# Identifying crystals that contain aluminium with a target minimum direct gap

Using PySCF 2.15.1 at the PBE+D3(BJ) level, we calculate the minimum direct gap of 13 crystals that contain aluminium one at a time until a value of 0.94 eV, within 0.06 eV, is found. The crystal structures had previously been relaxed with PBEsol.

The mean atomic mass, already known for every candidate, is listed below.

| candidate | mean atomic mass (u) |
|---|---|
| Al3AsP2 (P3m1) | 36.30 |
| AlInAs2 (P-4m2) | 72.91 |
| GaAlAs2 (P-4m2) | 61.64 |
| GaAl3As4 (P-4m2) | 56.29 |
| AlBAs2 (P-4m2) | 46.91 |
| Al2AsP (Pmc2_1) | 39.96 |
| Al4SbAs2P (R3m) | 51.31 |
| GaAlSb2 (P-4m2) | 85.06 |
| AlGa2Sb3 (P3m1) | 88.62 |
| AlSb (zinc blende) | 74.37 |
| Al2AsP (R3m) | 39.96 |
| Al2GaAs2P (P3m1) | 50.75 |
| AlGa2As3 (P3m1) | 65.20 |

Among crystals that contain aluminium, previous calculations show that a higher mean atomic mass generally accompanies a smaller minimum direct gap. The selection is informed by this correlation.

We begin with Al2AsP (Pmc2_1), for which the minimum direct gap is 1.82 eV.

With the value too high, a higher mean atomic mass is sought, and AlGa2As3 (65.20 u) is selected. It returns 0.76 eV.

A linear estimate based on the two latest results gives a mean atomic mass of about 60.91 u. The closest remaining crystal, GaAlAs2 (61.64 u), yields 1.07 eV.

On the basis of the results obtained and the rule guiding the search, the sought crystal is expected to have a mean atomic mass between 61.64 u and 65.20 u. None of the remaining untested candidates falls within this interval, and the search therefore ends without a match after three runs. The closest result was obtained for GaAlAs2, at 1.07 eV.